The aim is to find the share of Ge replaced by Si at which NbCoGe (half-Heusler) has a volume per atom of 14.57 Å³, within 0.03 Å³. Method: PBEsol in VASP. Runs are possible only at the following settings: 0, 25, 50, 75 and 100 %.

At 25 % the result is 14.82 Å³. Too high. One point gives no direction, so the next run is at 75 %, with 14.55 Å³.

This meets the target of 14.57 Å³ within the tolerance, and the search ends after two runs. Between the runs, the target of 14.57 Å³ lies at about 71.3 %.